Biaxial strain in the (001) plane as a control on the volume per atom of MgZnO2 (P4/mmm)

At which biaxial strain in the (001) plane would the volume per atom of MgZnO2 (P4/mmm) come to 9.813 Å³, within 0.020 Å³? We answered this with PET-OMat-S runs in UPET 0.3.1. Only the settings -1.2, 0, +1.2 and +2.4 % were accessible to the calculations.

At +2.4 %, the first result was 10.208 Å³. 0 % came next and gave 9.943 Å³. It was chosen because the value had been too high and stretching a crystal usually gives it more volume. A straight line through the last two runs reached the target at about -1.2 %. The nearest available setting was -1.2 %, which gave 9.818 Å³. This was within the tolerance, and the search ended after three runs.

The following table records each run in the sequence in which it was performed.

<table>
<tr><th>strain (%)</th><th>volume per atom (Å³)</th></tr>
<tr><td>2.4</td><td>10.208</td></tr>
<tr><td>0</td><td>9.943</td></tr>
<tr><td>-1.2</td><td>9.818</td></tr>
</table>